Search over strain along [0001] under uniaxial stress for a target minimum optical phonon frequency of TeO3 (R-3c)

The aim is a minimum optical phonon frequency of 200 cm⁻¹ for TeO3 (R-3c), within 1 cm⁻¹, and the strain along [0001] under uniaxial stress needed for it is determined by calculation (PBEsol, VASP). Only the settings -1.5, 0, +1.5 and +3 % are available for the runs.

A first run was made at 0 %, giving 198 cm⁻¹. This value is too low, and from a single run the direction of the correction cannot be told, so a second run was made at -1.5 %. It gave 201 cm⁻¹. This agrees with the target of 200 cm⁻¹ within the tolerance. The search is therefore completed, after two runs.